The task: find, among 11 crystals that contain germanium, a crystal whose density comes within 0.2 g/cm³ of 7.1 g/cm³. VASP 6.6.1 computes one candidate after the other with AM05. We already know the mean atomic mass for all candidates. Here are the values.

```json
[
  {"candidate": "SiGe", "structure": "R-3m", "mean atomic mass (u)": 50},
  {"candidate": "GeS", "structure": "R3m", "mean atomic mass (u)": 52},
  {"candidate": "SiGeN2O", "structure": "Cm", "mean atomic mass (u)": 29},
  {"candidate": "TiCo6Si2Ge4", "structure": "P-6m2", "mean atomic mass (u)": 58},
  {"candidate": "Ge2Sn2Pb3C3", "structure": "R3m", "mean atomic mass (u)": 104},
  {"candidate": "ZrGeO3", "structure": "P4mm", "mean atomic mass (u)": 42},
  {"candidate": "LiGePb", "structure": "P6_3/mmc", "mean atomic mass (u)": 96},
  {"candidate": "TiIrGe2", "structure": "Pmn2_1", "mean atomic mass (u)": 96},
  {"candidate": "HfTiGe2O6", "structure": "Fm-3m", "mean atomic mass (u)": 47},
  {"candidate": "Si2Ge5Sn", "structure": "P3m1", "mean atomic mass (u)": 67},
  {"candidate": "LaIr3Ge2", "structure": "P6/mmm", "mean atomic mass (u)": 143}
]
```

Among crystals that contain germanium, a higher mean atomic mass mostly goes with a higher density, according to earlier results. The search uses this to pick its next candidate.

The first candidate is GeS, and its density comes out at 4.5 g/cm³. To raise the value, we try Si2Ge5Sn, with a mean atomic mass of 67 u, which is higher. It returns 4.7 g/cm³. The result falls short. The next candidate, LiGePb, has a higher mean atomic mass of 96 u and yields 7.2 g/cm³. The result meets the target of 7.1 g/cm³, so this crystal is the answer.